**Selecting one of the crystals of three elements by its mean nearest-neighbour distance**

The aim was to find, among 12 crystals of three elements, a crystal whose mean nearest-neighbour distance is 2.142 Å to within 0.030 Å. Each candidate was calculated separately using CHGNet 0.3.0 in the chgnet package.

For guidance, the table gives the known mean atomic mass of every candidate.

| candidate | structure | mean atomic mass (u) |
|---|---|---|
| Mg3ZnO4 | P4/mmm | 25.3 |
| Ti6CN5 | P2/m | 30.8 |
| InHgPt | P3m1 | 170.2 |
| ZnCdO2 | P-4m2 | 52.4 |
| Si2GeN4 | R3m | 26.4 |
| LiV2O5 | Pnma | 23.6 |
| ZrHfO4 | P2_1/c | 55.6 |
| NbAl4Mo | P2 | 49.5 |
| TiV3O8 | P2/m | 27.4 |
| In2PN | P3m1 | 68.7 |
| Ga3AlAs4 | Pmm2 | 67.0 |
| PrAl3Cu | I4mm | 57.1 |

Among crystals of three elements, a higher mean atomic mass has generally gone together with a larger mean nearest-neighbour distance in earlier results. The selection here is guided accordingly.

The first candidate is InHgPt, with a calculated mean nearest-neighbour distance of 2.758 Å.

That is too high, so the next candidate should have a lower mean atomic mass: Ga3AlAs4, at 67.0 u. It gave 2.482 Å.

Since the result is above the target, I chose a crystal with a lower mean atomic mass, namely Mg3ZnO4 (25.3 u), which gave 2.122 Å.

This crystal is accordingly the one that was being looked for, and no further candidates need to be examined.